## Selection of a crystal with a required minimum direct gap from crystals that contain niobium

From a set of 11 crystals that contain niobium, a crystal with a minimum direct gap of 1.97 eV (tolerance 0.09 eV) is sought. The calculations are carried out with LDA in VASP, for one candidate at a time. The structural parameters on which these values rest were obtained in an earlier relaxation with PBE.

The table below gives the known mean atomic mass for every candidate.

```
candidate   structure  mean atomic mass (u)
K4NbSbO6           P3                  38.9
Li16Nb2N8O        R-3                  15.7
Sr4ScNbO8        C2/m                  44.0
ScNbPb2O6        Pmm2                  64.8
Nb2Cd2O7        Fd-3m                  47.5
TaNbO5           Immm                  50.6
Ta2NbPO10        Amm2                  46.1
Li2TaNbSe6         R3                  76.2
NaLiNb2O6         R32                  31.2
TaNbAg2O6          R3                  58.6
Sr2NbAlO6      P4/mmm                  39.1
```

In earlier results for crystals that contain niobium, those with a higher mean atomic mass have, for the most part, a smaller minimum direct gap. The selection of candidates takes this into account. Nb2Cd2O7 is taken as the starting candidate, and its minimum direct gap is found to be 2.14 eV. Too high, so TaNbO5 is tried next, with a higher mean atomic mass of 50.6 u. Its result is 1.92 eV. This lies within the tolerance around the target of 1.97 eV, so this crystal is the one sought. The search required two runs.